The task was to determine the biaxial strain in the (001) plane that brings the strain normal to the plane of MgSn5O6 (P4mm) to -1.94 % within 0.20 %. I used r2SCAN+D3(BJ) in VASP for this. Please keep in mind that the runs are restricted to -2, -1, +1 and +2 %.

I began at +1 %, which gave -0.90 %. It is known that a crystal that is stretched in a plane usually gets thinner across it. As the value was too high, the next run used +2 %, and the result was -1.88 %. With this result the target is met within the tolerance, after two runs.